We sought the pressure at which the mean nearest-neighbour distance of CoNiIrSi6 (I4mm) reached 2.340 Å to within 0.003 Å, using PBE calculations in Quantum ESPRESSO. The available runs covered 0, 3, 6 and 12 GPa and no other settings.

The search began at 0 GPa, with a result of 2.353 Å. The value was too high. Since pressure usually brings the atoms closer together, the next run used 3 GPa, which gave 2.338 Å. This met the target of 2.340 Å within the tolerance after two runs in total. An interpolation between the runs placed exactly 2.340 Å at about 2.60 GPa.